### Search over biaxial strain in the (0001) plane for a chosen Fermi velocity of MnFe2 (CdI2 type)

Question: at which biaxial strain in the (0001) plane does the Fermi velocity of MnFe2 (CdI2 type) reach 3.115 ×10⁵ m/s, within 0.008 ×10⁵ m/s? I answer it with LDA calculations in VASP 6.6.1. Runs are possible at -4.5, -3, -1.5 and 0 % only, so I have to work with those points.

Starting point: 0 %, giving 3.060 ×10⁵ m/s.

The first run already sat at an end of the available settings and gave a value that is too low. Only one direction is left to try. I took -3 %, which gives 3.170 ×10⁵ m/s.

A straight line through the last two runs reaches the target at about -1.5 %. The nearest available setting is -1.5 %, which gives 3.117 ×10⁵ m/s.

Done: -1.5 % gives 3.117 ×10⁵ m/s, close enough to 3.115 ×10⁵ m/s. Total: three runs.

Table of all runs so far, in the order made:

| strain (%) | mean Fermi velocity (×10⁵ m/s) |
|---|---|
| 0 | 3.060 |
| -3 | 3.170 |
| -1.5 | 3.117 |